## Matching a required density of states near the Fermi level within crystals with the Heusler structure

Among 11 crystals with the Heusler structure, one with a density of states near the Fermi level of 0.50 states/eV per atom, within 0.02 states/eV per atom, is sought. Calculations use LDA in VASP 6.6.1, one candidate per run. For each candidate, mean nearest-neighbour distance is already available from earlier calculations:

| candidate | mean nearest-neighbour distance (Å) |
|---|---|
| Co2CuSn | 2.511 |
| Al2NiRu | 2.511 |
| Li2AgSn | 2.731 |
| Au2PdSn | 2.811 |
| HfInCu2 | 2.705 |
| Li2MgPb | 2.890 |
| LiPdSn2 | 2.864 |
| Ni2CuSn | 2.530 |
| TiAlRu2 | 2.591 |
| AlNi2Ru | 2.478 |
| Li2AgPd | 2.562 |

Among crystals with the Heusler structure, mean nearest-neighbour distance and density of states near the Fermi level mostly move in opposite directions in earlier results: a larger mean nearest-neighbour distance goes with a lower density of states near the Fermi level. The search uses this.

The first candidate is Co2CuSn, with a density of states near the Fermi level of 0.78 states/eV per atom.

The result is above the target, so the next candidate has a larger mean nearest-neighbour distance: Li2AgPd, at 2.562 Å. It gives 0.24 states/eV per atom.

By a linear estimate from the last two results, the target lies at a mean nearest-neighbour distance near 2.537 Å. Ni2CuSn, at 2.530 Å, is the closest remaining candidate and gives 0.51 states/eV per atom.

This crystal is the one sought. The search is complete.